**Using the pressure to reach a given volume per atom for YSc2InN4 (P4mm)**

For YSc2InN4 (P4mm), which pressure gives a volume per atom of 12.785 Å³, to within 0.030 Å³? Calculations with PBE, run in ABINIT 10.8.3, will tell us. The set of available settings is limited to 0, 2.5, 5 and 7.5 GPa.

Starting at 2.5 GPa, we obtain 12.614 Å³. The current value is too low, and pressure lowers the volume per atom. This points towards 0 GPa, where the result is 12.799 Å³. This is within the tolerance, so the search stops here. An interpolation between the runs suggests that the value would be exactly 12.785 Å³ at roughly 0.19 GPa.